The question was at which volume per atom the pressure of InP (zinc blende) would reach 1.7 GPa, within 0.4 GPa. Calculations with SVWN5 in VASP were used to answer it. Only the settings 23.657, 24.16, 24.663, 25.67 and 26.677 Å³ were open to calculation.

Starting at 24.663 Å³, the calculation gave 0.2 GPa.

The value obtained so far was too low. Since a smaller volume means a higher pressure, the next run used 24.16 Å³, which gave 1.7 GPa.

The result at 24.16 Å³, 1.7 GPa, was close enough to 1.7 GPa, and the search stopped there.